### Target density of states near the Fermi level of Cu2Se (Cmcm): scan over share of Se replaced by As

The density of states near the Fermi level of Cu2Se (Cmcm) was to be brought to 0.06 states/eV per atom, within 0.01 states/eV per atom, by choice of the share of Se replaced by As. The runs used r2SCAN in the unnamed plane-wave code. No runs were possible between or beyond the listed settings, which were 0, 6.25, 12.5 and 25 %.

The first run, at 6.25 %, gave 0.09 states/eV per atom.

Too high so far. One run alone could not show the direction, and a second was made at 0 %, with 0.06 states/eV per atom.

This was close enough to 0.06 states/eV per atom, and the search was closed after two runs.